At which biaxial strain in the (100) plane does the density of SiO2 (rutile) reach 4.19 g/cm³, within 0.01 g/cm³? Calculations with MACE-MPA-0 in MACE answer this question. Only the following settings are available for the runs: -2, -1, 0, +1 and +2 %.

The first run, at 0 %, gives 4.09 g/cm³.

Because stretching a crystal usually lowers its density, a value that is too low calls for a move toward −1 %. The run there gives 4.14 g/cm³.

From a linear estimate through the last two runs, the target lies at about −2.0 %. The closest setting, −2 %, gives 4.19 g/cm³.

The target of 4.19 g/cm³ is met within the tolerance, and no further runs are needed.